Finding the biaxial strain in the (010) plane that gives ScTaB2 (Pmn2_1) a chosen density

The aim is to find the biaxial strain in the (010) plane at which ScTaB2 (Pmn2_1) has a density of 8.76 g/cm³, within 0.01 g/cm³. The runs were made with PBEsol in VASP. The choice is limited to -0.75, 0, +0.75 and +1.5 %, since these are the only settings at which runs can be made.

A first run is made at 0 %. It gives 8.67 g/cm³.

It is known that stretching a crystal usually lowers its density. As the value obtained so far is too low, the search moves to -0.75 %, and the result there is 8.76 g/cm³.

This meets the target of 8.76 g/cm³ within the tolerance, and no further runs are needed.